We search for the biaxial strain in the (0001) plane that gives GaBPN (P-6m2) a minimum direct gap of 0.875 eV within 0.004 eV. The minimum direct gap is calculated with HSE06@PBE in GPAW. Before these calculations, the structures were relaxed with PBE+D3(BJ). Only the settings -2.4, -1.2, 0, +1.2 and +2.4 % are available for calculation.

The first run, at 0 %, gives 0.838 eV.

The result is below the target. A second run at +1.2 % is needed to find the direction. It gives 0.866 eV.

The change was in the right direction but too small. A run further on, at +2.4 %, gives 0.888 eV.

The results for +1.2 % and +2.4 % lie on either side of the target of 0.875 eV. These two settings are neighbours in the available set. Both results miss the tolerance. The nearer one belongs to +1.2 % and equals 0.866 eV. The target would be reached at about +1.7 % on a straight line between them.